We look for the pressure at which the basal-plane product of resistivity and mean free path of Ru (hcp) reaches 5.065 ×10⁻¹⁶ Ω m² within 0.006 ×10⁻¹⁶ Ω m², and answer this with PBEsol calculations in GPAW. Calculations are possible at 0, 2.5, 5 and 10 GPa and at no intermediate or further settings.

The first run, at 0 GPa, gives 5.118 ×10⁻¹⁶ Ω m².

A first result above the target at the outermost setting leaves only one direction open. The search therefore turns to 5 GPa and finds 5.067 ×10⁻¹⁶ Ω m². With this value inside the tolerance, no further run is needed.